Goal: the biaxial strain in the (100) plane that brings the in-plane stress of Na3BN2 (P2_1/c) to 0.59 GPa, within 0.10 GPa. Each run is a calculation with PET-OMat-S in UPET 0.3.1. For reference, the settings that can be run are -1.6, -0.8, +0.8 and +1.6 %. Values in between cannot be computed directly.

First run: at -0.8 %, the value is -0.68 GPa. So far the result is too low. It is known that more stretching needs more tensile stress. That points to +1.6 % as the next setting, and it gives 1.19 GPa. A straight line through the last two runs reaches the target at about +0.83 %. The nearest available setting is +0.8 %, which gives 0.64 GPa. With this result inside the tolerance, the search is complete after three runs.